Which of 9 crystals that contain oxygen has a band gap of 2.683 eV, within 0.100 eV? We calculate the band gap one candidate at a time with AK13 in VASP. Before these calculations, the structures had been relaxed with PBEsol. The mean atomic mass is already known for every candidate and is listed in the table below.

```
candidate	structure	mean atomic mass (u)
Li3AlGa2O6	C2/m	23.6
Li3Al2GaO6	C2/m	20.0
Ba2ZrTiO6	Fm-3m	51.0
CrSbO3	R3c	44.4
Nb2O5	C2/m	38.0
Ba2TiSnO6	Fm-3m	53.7
CrBiO3	R3c	61.8
Ba2HfTiO6	Fm-3m	59.7
LiGaO2	R-3m	27.2
```

Among crystals that contain oxygen, a higher mean atomic mass has mostly gone with a smaller band gap in earlier results, which helped direct the search.

1. For the first candidate, CrSbO3, the calculation gives 2.333 eV.
2. To raise the result, we choose a crystal with a lower mean atomic mass, Nb2O5 at 38.0 u, which gives 2.691 eV.

This crystal therefore meets the target of 2.683 eV, which completes the search after two runs.